A search among crystals that contain vanadium for a given transverse speed of sound

Among 10 crystals that contain vanadium, a crystal is sought whose transverse speed of sound is 2.7 km/s, to within 0.1 km/s. For this purpose the transverse speed of sound is calculated candidate by candidate with r2SCAN using VASP. For each candidate, the mean nearest-neighbour distance has already been calculated. The values are given below.

```
candidate  structure  mean nearest-neighbour distance (Å)
MgVO2           C2/m                                2.085
VAlFe2       Heusler                                2.450
VRu        CsCl type                                2.589
Ta2VN3           R32                                2.169
VB2           P6/mmm                                1.913
VNi2            Immm                                2.496
MgVSe2          C2/m                                2.686
NbV3C4         Pm-3m                                2.126
VMo        CsCl type                                2.651
VPt2            Immm                                2.690
```

The choice is guided by a trend seen in earlier results for crystals that contain vanadium: among them, a larger mean nearest-neighbour distance mostly goes with a lower transverse speed of sound. The calculation is first performed for VAlFe2, yielding a transverse speed of sound of 4.8 km/s. A crystal with a larger mean nearest-neighbour distance is needed because the last value is too high. The choice falls on VPt2 (mean nearest-neighbour distance 2.690 Å), which gives 2.7 km/s. After two runs, VPt2 is found to meet the target, with 2.7 km/s.